For Si2GeSnO8 (Cmm2), we search for the strain along [100] under uniaxial stress that gives a minimum direct gap of 4.331 eV, within 0.020 eV. Each run uses HSE06@PBE in GPAW 26.7.0. All structures come from a prior relaxation with PBEsol. Only 0, +1.2, +2.4 and +3.6 % are available as settings for the runs.

We begin with 0 %, which gives 4.377 eV. Our first run sits at an extreme setting, and its value comes out too high. Only settings on one side remain, so we try +2.4 % next, which gives 4.213 eV. The linear estimate from the last two runs points to about +0.7 %, so we run the nearest setting, +1.2 %, and get 4.296 eV. No setting reaches 4.331 eV within the tolerance. The target lies between the results for 0 % and +1.2 %, but neither comes close enough. The closest is +1.2 %, with 4.296 eV. A straight line between the two results reaches 4.331 eV at about +0.7 %.